TiSiO4 (Cmmm): density as controlled by biaxial strain in the (001) plane

Target: a density of 3.98 g/cm³ ± 0.02 g/cm³ for TiSiO4 (Cmmm). The setting varied is biaxial strain in the (001) plane, and each run is a rigid-ion Morse calculation in LAMMPS. The available settings are limited to -3, -1.5, 0, +1.5 and +3 %.

Starting at 0 %, the value obtained is 4.13 g/cm³. It is known that stretching a crystal usually lowers its density. As the value at this point was too high, +1.5 % was chosen next and returned 4.06 g/cm³. On a straight-line estimate the target falls at about +3.2 %, so the next run is at the nearest setting, +3 %. It gives 3.98 g/cm³. As this is close enough to the target of 3.98 g/cm³, no further runs were needed.

Below is a complete list of the runs described in this section, in chronological order.

```
strain (%)	density (g/cm³)
0	4.13
1.5	4.06
3	3.98
```